Among 9 crystals of space group P-43m that contain nitrogen, we look for one with a volume per atom of 13.7 Å³, to within 0.3 Å³. Candidates are calculated one after another with PET-OMat-S in UPET.

The mean atomic mass is already known for each candidate and is listed below.

| candidate | mean atomic mass (u) |
|---|---|
| GaIn3N4 | 58.78 |
| Mg4ReN4 | 37.72 |
| In4PN3 | 66.53 |
| Al4PN3 | 22.62 |
| Ga4PN3 | 43.99 |
| B4PN3 | 14.53 |
| Cu4HN | 44.87 |
| Ga3SbN4 | 48.37 |
| InB3N4 | 25.41 |

For crystals of space group P-43m that contain nitrogen, earlier results indicate that the volume per atom is mostly larger where the mean atomic mass is higher. The choice of candidates follows this trend.

We start with InB3N4. The result is 8.2 Å³. The value is below the target. The next candidate, Ga3SbN4, has a higher mean atomic mass of 48.37 u and yields 13.6 Å³. This is the crystal that was looked for. The search took two runs.